# Search among elemental crystals for a given elastic constant C11

Which of 13 elemental crystals has an elastic constant C11 of 1091.8 GPa, within 10.0 GPa? The elastic constant C11 is calculated with LDA in VASP, one candidate at a time.

The table below lists the volume per atom for each candidate, as obtained in earlier calculations.

\begin{tabular}{lr}
\hline
candidate & volume per atom (Å³) \\
\hline
S (P3\_221) & 21.24 \\
Pd (fcc) & 14.19 \\
Li (fcc) & 19.19 \\
Hf (P6/mmm) & 20.63 \\
Mg (fcc) & 21.82 \\
Pt (fcc) & 14.85 \\
Ge (I4/mmm) & 23.56 \\
Y (hcp) & 29.87 \\
V (bcc) & 12.60 \\
Cu (fcc) & 10.96 \\
C (diamond) & 5.54 \\
Ga (I4/mmm) & 17.01 \\
Zr (P6/mmm) & 21.63 \\
\hline
\end{tabular}

The selection was guided by earlier results for elemental crystals, according to which those with a larger volume per atom mostly have a lower elastic constant C11. First run, V: elastic constant C11 313.5 GPa. Since the result is too low, C follows, its volume per atom being smaller at 5.54 Å³. It gives 1097.6 GPa. With this result the search ends, since this crystal is the one being looked for.